# Band gap across a set of crystals of three elements

We search 12 crystals of three elements for a band gap of 6.89 eV, within 0.20 eV, calculating one candidate at a time with HSEsol in VASP. The crystal structures were relaxed beforehand with rVV10. The table below gives the known mean atomic mass of every candidate.

| candidate | structure | mean atomic mass (u) |
|---|---|---|
| Sc2Ge2Te5 | P-3m1 | 97.0 |
| SnSb2Te4 | R-3m | 124.7 |
| H3CI | P2_1/c | 28.4 |
| ZrSeS | P3m1 | 67.4 |
| WMo3Te8 | Pmm2 | 124.4 |
| PtSn3S8 | P-3m1 | 67.3 |
| MoSeS | P3m1 | 69.0 |
| Ge3SnO4 | I4mm | 50.1 |
| W3MoTe8 | P-6m2 | 139.0 |
| H3CCl | P2_1/c | 10.1 |
| Ge2As2Te5 | P-3m1 | 103.7 |
| H3CBr | P2_1/c | 19.0 |

Earlier results for crystals of three elements show that those with a higher mean atomic mass mostly have a smaller band gap. This trend guides the choice of candidates.

1. Starting with SnSb2Te4, the result is 0.31 eV.
2. Below the target, the search moves to a lower mean atomic mass and takes H3CCl (10.1 u). This gives 6.76 eV.

This crystal satisfies the tolerance and is the one looked for, and the search concludes after two runs.